The minimum direct gap of Be4CdTe5 (I-4m2) is to be brought to 2.11 eV, within 0.01 eV, by choosing the strain along [001] under uniaxial stress. Each run is an r2SCAN calculation in the unnamed plane-wave code. We may carry out runs at -1.6, -0.8, 0, +0.8 and +1.6 % and at no intermediate or additional settings.

At 0 % the result is 2.17 eV.

The value is above the target. With a single run the direction is unknown, so we try −1.6 %, which gives 2.11 eV. The result agrees with the target of 2.11 eV within the tolerance, so no further runs are needed.